Setting the density of Pb3O4 (P4_2/mbc) by varying the share of Pb replaced by Sn

The question is this. At which share of Pb replaced by Sn does the density of Pb3O4 (P4_2/mbc) reach 7.85 g/cm³, within 0.30 g/cm³? Calculations with PBEsol in VASP will answer it. The choice of setting is limited. A run can be made at 0, 16.7, 66.7, 75 and 100 % only.

A first calculation at 75 % yields 6.62 g/cm³. The value is below the target. The direction to move is not yet known, so we try 100 %. The result is 6.00 g/cm³. On a linear estimate, the target lies at about 25.4 %. The nearest setting we can use is 16.7 %. There the value is 8.45 g/cm³. The target lies between the results at 16.7 % and 75 %. The next run is therefore at 66.7 %, between the two. It gives 6.82 g/cm³. No available setting meets the target. The results for 16.7 % and 66.7 % enclose 7.85 g/cm³, yet both fall outside the tolerance. Of these, 16.7 % comes nearest, with 8.45 g/cm³. Linear interpolation places the target at about 35.1 %.